We search 12 crystals that contain aluminium for one with a band gap of 1.3 eV. A deviation of up to 0.1 eV is accepted. Each candidate is calculated in turn with PBE+D3 in SIESTA. The structures used here were not relaxed with the same method. Their relaxation had been done with PBE.

We know the mean atomic mass of each candidate in advance. The table shows these values.

```
candidate,structure,mean atomic mass (u)
Al2O3,R-3c,20
AlGa2InO6,R3,38
ZnAlInO4,R3m,39
AlInP2,R3m,51
AlGa4P5,I-4,46
Al5Sb2As3,C2,60
Al5As4P,R3m,47
Al2AsP,Cm,40
AlInO3,Cc,38
AlGaO3,C2/m,29
AlInO3,R3c,38
LaLuAl2O6,I-42m,46
```

Earlier results for crystals that contain aluminium help here. In them, mean atomic mass and band gap mostly move in opposite directions. The choice of candidate follows from this.

We start with Al2O3. The calculation gives 5.7 eV. Since the result is too high, the next candidate has a higher mean atomic mass. It is Al5Sb2As3, whose mean atomic mass is 60 u. The calculation gives 1.4 eV. The value meets the target of 1.3 eV. The search ends with this crystal.